At what share of Te replaced by S does the density of ZnTe (zinc blende) come to 5.752 g/cm³, within 0.080 g/cm³? To answer this, we carried out PBEsol calculations with SIESTA 5.4.2. Only the settings 0, 50, 75 and 100 % are accessible in these calculations.

A first run at 50 % gives 5.191 g/cm³.

Because the value is too low and one run gives no direction, we made a second run at 0 %. This yields 5.746 g/cm³.

This is within the tolerance of the target, and the search ends here.